**Among crystals that contain aluminium, a crystal with a given effective hole mass**

One at a time, 11 crystals that contain aluminium are calculated with PW91 in SIESTA 5.4.2 until one shows an effective hole mass of 1.6 mₑ, within 0.1 mₑ. All structures had first been relaxed with PBEsol.

Earlier calculations provide the minimum direct gap for every candidate, as collected in the following table.

\begin{tabular}{lrr}
\hline
candidate & structure & minimum direct gap (eV) \\
\hline
Sc2AlInN4 & R3m & 1.6 \\
AlB2PN2 & Cm & 1.6 \\
BaZrAl2O6 & P4/mmm & 2.1 \\
Al3GaIn2P6 & Cm & 1.6 \\
Al5GaAs6 & P3m1 & 1.3 \\
Sc2AlGaO6 & R3 & 4.5 \\
Al5GaSb6 & P3m1 & 0.6 \\
Al5GaP6 & P3m1 & 2.0 \\
Sc2Al3In2N7 & Cm & 2.4 \\
Y2Sc2Al3N7 & Cm & 1.5 \\
Sc2AlGaN4 & R3m & 1.5 \\
\hline
\end{tabular}

For crystals that contain aluminium, earlier results indicate that the effective hole mass is mostly larger where the minimum direct gap is larger. The search uses this as a guide. To begin with, AlB2PN2 is calculated and yields 0.5 mₑ. Since the result is too low, the next candidate has a larger minimum direct gap. This is Sc2AlGaO6, at 4.5 eV, and it gives 1.6 mₑ. Since this is within the tolerance of the target value, this crystal is the one that was looked for, found after two runs.